Here we search for the pressure that gives NaSbF6 (Fm-3m) a lattice parameter a of 8.0010 Å, within 0.0200 Å. Each run is a calculation with PBEsol in Quantum ESPRESSO. One practical point before we go on: calculations can be done only at 0, 1.5, 3 and 6 GPa.

We start at 0 GPa and get 8.4272 Å. So far the value is too high. Here some physics helps: pressure usually shortens the lattice parameters. Following that, we try 1.5 GPa and get 8.2709 Å. A straight line through the last two runs reaches the target at about 4.1 GPa. The nearest setting available is 3 GPa, and it gives 8.1584 Å. Following a straight line through the last two runs, the target should be at about 5.1 GPa. So we try 6 GPa, the nearest available setting, and get 7.9977 Å. This falls within the tolerance, so the search is finished.

Below you will find all of the runs above, listed in the order in which they were done.

| pressure (GPa) | a (Å) |
|---|---|
| 0 | 8.4272 |
| 1.5 | 8.2709 |
| 3 | 8.1584 |
| 6 | 7.9977 |